Candidates from 8 crystals of space group Fmm2 that contain boron are calculated one by one with PBEsol in VASP until one has a density of states near the Fermi level of 0.62 states/eV per atom within 0.01 states/eV per atom.

From earlier calculations, the candidates have the following mean nearest-neighbour distances.

```json
[
  {"candidate": "CoNi2PtB2", "mean nearest-neighbour distance (Å)": 2.1459},
  {"candidate": "FeCoNi2B2", "mean nearest-neighbour distance (Å)": 2.1051},
  {"candidate": "Fe3PtB2", "mean nearest-neighbour distance (Å)": 2.1855},
  {"candidate": "Fe3CoB2", "mean nearest-neighbour distance (Å)": 2.1094},
  {"candidate": "Fe3NiB2", "mean nearest-neighbour distance (Å)": 2.1181},
  {"candidate": "CoNi3B2", "mean nearest-neighbour distance (Å)": 2.1005},
  {"candidate": "FeNi3B2", "mean nearest-neighbour distance (Å)": 2.1067},
  {"candidate": "Fe3PdB2", "mean nearest-neighbour distance (Å)": 2.1798}
]
```

For crystals of space group Fmm2 that contain boron, earlier results indicate that the density of states near the Fermi level is mostly lower where the mean nearest-neighbour distance is larger. This guides the choice.

We start with Fe3PtB2, whose density of states near the Fermi level comes out as 0.60 states/eV per atom. The value falls short of the target, so Fe3PdB2, with a smaller mean nearest-neighbour distance of 2.1798 Å, comes next and gives 0.60 states/eV per atom. Too low. The next candidate has a smaller mean nearest-neighbour distance: CoNi2PtB2, at 2.1459 Å, gives 0.62 states/eV per atom. The search therefore ends here, with this crystal as the one sought.